Finding the thickness of a film with (100) faces that gives KC (Immm) the wanted band gap

To find out at which thickness of a film with (100) faces the band gap of KC (Immm) equals 2.96 eV within 0.01 eV, a series of PBEsol runs was made in VASP 6.6.1. We only have calculations at 4.7, 7, 9.3 and 11.7 Å, so those are the settings to choose from.

At 11.7 Å, the first result is 2.98 eV. An extreme setting was tried first. The value there is too high. Only one direction is left open. Setting 7 Å is run next. It yields 2.92 eV.

The runs at 7 Å and 11.7 Å fall on either side of the target, so we pick 9.3 Å between them. The result is 2.96 eV. That is within the tolerance, so the search stops here.